For NiAs (NiAs type), the pressure giving a Fermi velocity of 6.07 ×10⁵ m/s (within 0.01 ×10⁵ m/s) is determined by a series of WC runs in FLEUR. Prior to these calculations, the structures had been relaxed with PBEsol. No settings other than 0, 2, 4 and 8 GPa were considered in the runs.

At 0 GPa, the first run yields 5.79 ×10⁵ m/s. A value that is too low was obtained in the first run, which used the extreme setting. Only one side is therefore left, and 2 GPa is run next, giving 5.86 ×10⁵ m/s.

Linear estimation from the last two results gives about 8.0 GPa. At 8 GPa, the nearest setting available, 6.07 ×10⁵ m/s is obtained. This result lies within the tolerance, so no further runs are made.